The task: find the biaxial strain in the (110) plane that gives TeSe2 (P4_32_12) a volume per atom of 31.62 Å³, within 0.08 Å³. We use PBE in GPAW. The available runs use -1, 0, +1 and +2 %, and nothing lies in between.

Starting at 0 %, we find 32.18 Å³.

So far the value is too high. We know that stretching a crystal usually gives it more volume. This points to -1 % as the next setting, and it yields 31.67 Å³.

This lies within the tolerance, so the search stops after two runs.